## The strain along [11-20] under uniaxial stress at which AlAgS2 (P3m1) attains a specified uniaxial stress

At which strain along [11-20] under uniaxial stress does the uniaxial stress of AlAgS2 (P3m1) reach -1.2 GPa, within 0.1 GPa? This is determined here through PBEsol calculations in Quantum ESPRESSO 7.5. Results can be obtained at -1, -0.5, +0.5 and +1 %. Intermediate or additional settings are not available.

At +0.5 %, the initial calculation yields 0.5 GPa.

At this stage the result is too high. It is known that more stretching needs more tensile stress. The search therefore moves to -1 %, where the value is -1.1 GPa.

This meets the target within the tolerance. The search concludes after two runs.